At which uniaxial strain along x does the energy above the undeformed crystal of BN (wurtzite) reach 6 meV/atom, within 1 meV/atom? We answer this with calculations using PBE in the unnamed code. Runs can be done at -2.4, -1.8, -1.2 and -0.6 %, and at no other setting.

Starting at -1.2 %, the calculation gives 2 meV/atom.

At this point the result is too low. It is known that the energy rises as the crystal is deformed further. Applying this, the next setting is -1.8 %, and the run gives 6 meV/atom. The value is close enough to the target of 6 meV/atom, so no further run is needed.